Using VASP 6.6.1 with RPBE, the search determines the volume per atom at which the pressure of Ru (fcc) equals −21 GPa, within a tolerance of 1 GPa. Calculations are limited to a fixed set of settings, namely 13.492, 14.054, 15.179 and 15.742 Å³.

The initial run is made at 14.054 Å³ and returns 0 GPa. It is known that a smaller volume means a higher pressure. With the value so far too high, the workflow continues on the side this indicates and calculates 15.742 Å³, which yields −25 GPa. The results at 14.054 Å³ and 15.742 Å³ lie on opposite sides of the target. The run at 15.179 Å³, placed between them, returns −18 GPa. No available setting meets the tolerance. The target of −21 GPa lies between the results of the neighbouring settings 15.179 Å³ and 15.742 Å³, but both miss it by too much. Of the two, 15.179 Å³ comes closest with −18 GPa, and linear interpolation places the target at roughly 15.42 Å³.

Taken together, the runs described in this section are summarised below in the order in which they were made.

\begin{tabular}{lr}
\hline
volume per atom (Å³) & pressure (GPa) \\
\hline
14.054 & 0 \\
15.742 & -25 \\
15.179 & -18 \\
\hline
\end{tabular}